We have been determining, by calculation with PBEsol in Quantum ESPRESSO, which biaxial strain in the (100) plane gives B2AsN (P-4m2) a bulk modulus of 220.75 GPa to within 2.00 GPa. The calculations could only be carried out at -1, 0, +1 and +2 %, so the answer has to be read from these settings.

A first run at 0 % yielded 205.96 GPa. As the value fell short of the target and one point could not show the way, we added a run at −1 %, which returned 219.38 GPa. This lies within the tolerance, so the search ended here after two runs.